### Selecting from crystals with the hcp structure by minimum optical phonon frequency

This brief records a search among 10 crystals with the hcp structure for a minimum optical phonon frequency of 125.28 cm⁻¹ (tolerance 3.00 cm⁻¹). Each candidate is calculated in turn with SevenNet at the SevenNet-l3i5 level. Earlier calculations provide the volume per atom for every candidate, as given in the following table.

| candidate | volume per atom (Å³) |
|---|---|
| Ni | 10.8 |
| Ta | 18.9 |
| Nb | 19.0 |
| Ag | 18.1 |
| Cu | 11.8 |
| Au | 18.2 |
| Re | 15.1 |
| Li | 20.1 |
| Os | 14.4 |
| Ti | 17.4 |

Previous calculations on crystals with the hcp structure show that a lower minimum optical phonon frequency is mostly found together with a larger volume per atom. The next candidate is chosen with this in mind.

1. The first candidate is Re, with a minimum optical phonon frequency of 79.71 cm⁻¹.
2. The result is too low, so a crystal with a smaller volume per atom is taken next: Ni, with a volume per atom of 10.8 Å³. It gives 141.85 cm⁻¹.
3. The straight line through the two most recent results reaches the target near a volume per atom of 11.9 Å³. Cu, with 11.8 Å³, is the closest candidate left. Its result is 99.31 cm⁻¹.

Result: no crystal found. Judging by the results so far and the rule that guided the search, the volume per atom of the sought crystal is expected to lie between 10.8 Å³ and 11.8 Å³. No untried candidate lies in this interval. The closest result was 141.85 cm⁻¹, for Ni.